# Tuning the ionisation energy of Tl4O3 (single layer) through the biaxial strain in its plane

For Tl4O3 (single layer), the biaxial strain in its plane is varied until the ionisation energy reaches 4.92 eV within 0.02 eV. Each run is an LDA calculation in VASP. All structures were first relaxed with PBEsol, and these relaxed structures were used here. No values are stored for settings other than -2, -1, 0, +1 and +2 %.

First, at 0 %: 4.84 eV. Too low so far. A single point cannot tell which way the value moves, so another run is made at +1 %, giving 4.92 eV. That result is close enough to 4.92 eV, and the search stops after two runs.